Calculations with r2SCAN+rVV10 in VASP 6.6.1, performed for one candidate at a time, were used to find which of 8 crystals of three elements has a band gap of 1.0 eV, within 0.1 eV. All calculations were performed on structures relaxed beforehand with PBE. Known values of the mean atomic mass for all candidates are given in the following table.

| candidate | structure | mean atomic mass (u) |
|---|---|---|
| Pb5Se3S2 | R-3m | 133.7 |
| Ta2NbC3 | C2/m | 81.8 |
| GeSn6Pb9 | R3m | 165.6 |
| Ta2SiC | R-3m | 100.5 |
| ScAlN2 | I4_1/amd | 25.0 |
| Pt4Si3Pb3 | P-6m2 | 148.6 |
| YAl2N3 | P-3m1 | 30.8 |
| SnSeS | Imma | 76.6 |

For crystals of three elements, earlier results indicate that the band gap is mostly smaller where the mean atomic mass is higher. This served as a guide in the search.

We began with SnSeS, whose band gap comes out as 0.6 eV. The result falls short of the target. Moving to a lower mean atomic mass, we calculated YAl2N3 (30.8 u) and obtained 1.0 eV. With this result within the tolerance, the crystal meets the target of 1.0 eV, and no further candidates were examined.